The question was at which pressure the lattice parameter c of ScAuGe (P6_3mc) came to 6.546 Å, within 0.010 Å. This was answered by WC calculations in Quantum ESPRESSO. Only the settings 0, 2.5, 5 and 10 GPa were available for runs.

The series began at 5 GPa, with a result of 6.663 Å. The value so far was too high. Since pressure usually shortens the lattice parameters, the next run used 10 GPa, on the side this pointed to, and gave 6.543 Å. This result was close enough to the target of 6.546 Å, within the tolerance, and the search was finished. Between the runs, interpolation gave about 9.87 GPa as the setting for exactly 6.546 Å.